This search looks for the pressure at which YSc2N3 (P-3m1) has a mean nearest-neighbour distance of 2.2722 Å, within 0.0040 Å. Each run uses PBE in Quantum ESPRESSO. Runs are available only at 0, 3, 6 and 12 GPa.

The search starts at 12 GPa. The result is 2.2630 Å. So far the result is too low. Because pressure usually brings the atoms closer together, the search moved to 6 GPa. That run gave 2.2842 Å. The settings 6 GPa and 12 GPa are neighbours. The target of 2.2722 Å lies between their results. Neither result is within the tolerance. The closer one is 12 GPa, with 2.2630 Å. A straight line between the two results reaches the target at about 9.4 GPa.